Let's find which pressure brings the mean nearest-neighbour distance of BSbP2 (P3m1) to 2.2051 Å, within 0.0006 Å. The calculations use rev-vdW-DF2 in VASP. Runs exist for 0, 1.5, 3 and 4.5 GPa. Those are the only settings we can pick from.

Starting at 0 GPa, the result is 2.2084 Å. The current value is too high. It is known that pressure usually brings the atoms closer together. Following that, the next setting is 3 GPa, with a result of 2.2012 Å.

A linear estimate from the last two points puts the target near 1.4 GPa. So we go to 1.5 GPa, the closest available setting, and get 2.2051 Å. This result is within the tolerance, which ends the search.